Picking one of the crystals that contain platinum by its mean nearest-neighbour distance

This section searches 10 crystals that contain platinum for one with a mean nearest-neighbour distance of 2.4144 Å. A deviation of 0.0070 Å is allowed. Each candidate is calculated separately with PBE+D3(BJ) in VASP.

For all candidates, the mean atomic mass is already available. The following table lists it.

```
candidate          mean atomic mass (u)
VPt2Se6 (C2/m)                    101.7
Zr2Pt2Se7S (P3m1)                  96.5
PtIrO4 (P-3m1)                     75.2
Pt3Se4S2 (Cm)                     107.2
HfPt2S6 (C2/m)                     84.6
PtMoS4 (P-3m1)                     69.9
Hf3PtS8 (P2/m)                     82.3
Pt3Se5S (Cm)                      112.5
PtReSe2S2 (P3m1)                  100.6
Pt2Te2SeS (P3m1)                  126.1
```

The choice of candidate follows earlier results. For crystals that contain platinum, the mean atomic mass and the mean nearest-neighbour distance mostly rise together. First, Zr2Pt2Se7S is calculated. The result is 2.5800 Å. This result is too high. So the next candidate should have a lower mean atomic mass. I chose PtIrO4, with a mean atomic mass of 75.2 u. It gives 2.0352 Å. A linear estimate from the last two results gives a mean atomic mass of about 90.0 u. The closest remaining candidate is HfPt2S6, at 84.6 u. Its result is 2.4142 Å. The target of 2.4144 Å is met within the tolerance. The search over crystals took three runs.